Finding a target volume per atom among crystals that contain sulfur

Which of 10 crystals that contain sulfur has a volume per atom of 13.600 Å³, within 0.500 Å³? The volume per atom is calculated with PBEsol in Quantum ESPRESSO, one candidate at a time. The mean atomic mass of each candidate is already known and is listed below.

| candidate | structure | mean atomic mass (u) |
|---|---|---|
| Be4TeS3 | P-43m | 32.48 |
| ZnSiS3 | Cc | 37.93 |
| Ca4Te3S | Pm-3m | 71.90 |
| Pb4TeSe2S | C2/m | 143.30 |
| Sn2TeS | Cm | 99.27 |
| Zn5SeS4 | I-4m2 | 53.41 |
| MgHgSnSe2S2 | C2 | 80.81 |
| MgCd3S4 | Cmmm | 61.22 |
| Be8S7O | Imm2 | 19.53 |
| Cd2HgS3 | I-4m2 | 86.93 |

For crystals that contain sulfur, earlier results suggest that mean atomic mass and volume per atom rise together: a higher mean atomic mass usually means a larger volume per atom. This is how the candidates are chosen.

The first candidate is Sn2TeS, with a volume per atom of 27.019 Å³.

That is above the target, so the next candidate has a lower mean atomic mass: Be8S7O, at 19.53 u. It gives 13.687 Å³.

This crystal is the one that was looked for, so the search stops here.